The 9 crystals that contain lanthanum are searched for an elastic constant C11 of 330 GPa, within 3 GPa, by calculating one candidate at a time with MACE-MPA-0+D3(BJ) in MACE 0.3.16.

The table lists the formation energy of each candidate, as obtained in earlier calculations.

```
candidate              formation energy (eV/atom)
NaLaZr2O6 (P4/mmm)                        -3.3135
La2Hf3Ag2O10 (I4/mmm)                     -3.0263
NaLaTi2O6 (P4/mmm)                        -3.2641
La2Si2O7 (Fd-3m)                          -3.1356
LaSc2N3 (P-3m1)                           -1.7853
LaTaSi2O8 (I-4m2)                         -3.0800
NaLaHf2O6 (P4/mmm)                        -3.4872
CsLaTe2 (R-3m)                            -1.4796
LaScAl2O6 (R3)                            -3.4874
```

For crystals that contain lanthanum, earlier results link a higher formation energy mostly to a lower elastic constant C11. The search uses this to choose candidates.

Starting with LaSc2N3 gives 299 GPa. Since the value is too low, the search moves to a lower formation energy: La2Hf3Ag2O10 (-3.0263 eV/atom), giving 270 GPa. Contrary to the rule of thumb, the value for La2Hf3Ag2O10 departs from the target. Other factors than formation energy matter, and the search goes on. To bring the value up, NaLaHf2O6 with a lower formation energy (-3.4872 eV/atom) is calculated next: 330 GPa. The value falls inside the tolerance, so the search stops with this crystal.